Among 15 crystals of space group P3m1, I looked for a transverse speed of sound of 4.00 km/s to within 0.10 km/s, calculating one candidate at a time with MACE-MPA-0 in MACE. Earlier calculations already give the volume per atom of each candidate, and I have collected them in the table below.

```
candidate,volume per atom (Å³)
NbWC,13.141
LaCeO3,15.897
ZnHgTeSe,30.209
CoCuRu,12.452
HfV5CN5,9.604
CoNi2Ru,11.770
GaAuS2,22.503
InCu3Au3Sn5,21.588
Ta3Nb5N8,10.907
HfTiN2,10.672
Al2SbAs,26.375
ZrTaNb2N4,11.114
NbCrMo,15.139
Ni3PtRu3Ge4,14.214
Zr3Al2MoN2,15.674
```

Earlier results offer a useful hint for crystals of space group P3m1. Those with a larger volume per atom mostly have a lower transverse speed of sound, so I chose with that in mind.

The first candidate is NbCrMo, and its transverse speed of sound comes out as 2.66 km/s. Falling short of the target, I turned to a crystal with a smaller volume per atom, HfTiN2 at 10.672 Å³. It gives 3.82 km/s. The linear estimate from the last two results is a volume per atom of about 9.979 Å³. HfV5CN5, with 9.604 Å³, is nearest among those left and gives 3.93 km/s. At 3.93 km/s, HfV5CN5 hits the target. I needed three runs to get there.